Candidate crystals that contain tellurium for a prescribed effective electron mass

Out of 9 crystals that contain tellurium, one is sought whose effective electron mass equals 1.1 mₑ within 0.1 mₑ. The effective electron mass is computed candidate by candidate with LAK in VASP.

The table below lists the band gap for each candidate. These values come from earlier calculations.

```json
[
  {"candidate": "LiTaCu2Te4", "structure": "P-42m", "band gap (eV)": 1.3},
  {"candidate": "Ga2TeSeS", "structure": "Cc", "band gap (eV)": 2.4},
  {"candidate": "Zn5TeSeS3", "structure": "Imm2", "band gap (eV)": 1.7},
  {"candidate": "K3NaTe2O8", "structure": "P-3m1", "band gap (eV)": 3.3},
  {"candidate": "Ca2WTeO8", "structure": "I-4", "band gap (eV)": 3.8},
  {"candidate": "MgTe", "structure": "wurtzite", "band gap (eV)": 3.2},
  {"candidate": "Mg4TeS3", "structure": "Cm", "band gap (eV)": 2.7},
  {"candidate": "Zn2TeSe", "structure": "P-4m2", "band gap (eV)": 1.7},
  {"candidate": "Zn2TeSe", "structure": "P3m1", "band gap (eV)": 1.2}
]
```

Among crystals that contain tellurium, the band gap and the effective electron mass mostly rise together, according to earlier results. The search uses this relation.

The search starts with Mg4TeS3, which gives 0.3 mₑ. The result is below the target. Moving to a larger band gap leads to Ca2WTeO8, whose band gap is 3.8 eV. The calculation gives 1.1 mₑ. This crystal is therefore the one sought, and the search ends.